Our question concerns Ba2TiPbO6 (Fm-3m): for which biaxial strain in the (001) plane is its minimum direct gap equal to 2.85 eV, within a tolerance of 0.02 eV? We answer it by calculation, using VASP with HSE06. Before these calculations were made, the structures were relaxed with PBEsol. It should be kept in mind that runs are possible at 0, +1, +2 and +3 % and at no other settings.

At 0 %, the calculated value is 2.99 eV.

Since the first run sat at the edge of the available settings and its value was too high, the remaining settings all lie on one side. Of these, +1 % is tried next and gives 2.85 eV.

Since this value is close enough to the target of 2.85 eV, the search is complete. It took two runs.